## Matching a target maximum zone-centre phonon frequency without LO shift within a set of crystals that contain cerium

Sought: which of 11 crystals that contain cerium has a maximum zone-centre phonon frequency without LO shift of 134.2 cm⁻¹, within 10.0 cm⁻¹. The maximum zone-centre phonon frequency without LO shift is calculated with PET-OMat-S in UPET, one candidate at a time. Values of volume per atom from earlier calculations are given for each candidate in the table below.

```
candidate,volume per atom (Å³)
LaCeSb2Te2 (P4mm),30.59
Ce2AsN (R-3m),20.66
Ce2GaSb4As (I4mm),25.01
LiCeBi (half-Heusler),27.13
Ce3Sn (Cu3Au type),27.64
CeB6 (Pm-3m),10.00
CeFeRuP2 (I-4m2),15.44
CeFeRu (Imma),17.01
CeAg2As2 (P-3m1),22.26
LaCeCo2Si2 (P4mm),19.37
CeO (rock salt),15.38
```

Among crystals that contain cerium, a larger volume per atom has mostly gone with a lower maximum zone-centre phonon frequency without LO shift in earlier results. The choice is guided by this.

The search starts with CeFeRu, for which a maximum zone-centre phonon frequency without LO shift of 264.4 cm⁻¹ is obtained.

The result is too high, so a crystal with a larger volume per atom is taken next: LaCeCo2Si2, with 19.37 Å³. It gives 358.8 cm⁻¹.

The rule of thumb fails for LaCeCo2Si2: its result lies further from the target. The volume per atom therefore does not decide alone. More candidates follow. To bring the result down, Ce2GaSb4As is calculated next, with a larger volume per atom of 25.01 Å³. It gives 150.9 cm⁻¹.

A straight line through the last two results puts the target at a volume per atom of about 25.46 Å³. Of those left, LiCeBi comes nearest (27.13 Å³) and gives 330.2 cm⁻¹.

For LiCeBi, the result went the wrong way, contrary to expectation from the volume per atom. Other factors evidently play a part. The search is continued. To bring the result down, LaCeSb2Te2 is calculated next, with a larger volume per atom of 30.59 Å³. It gives 131.7 cm⁻¹.

This crystal meets the target. The search was completed in five runs.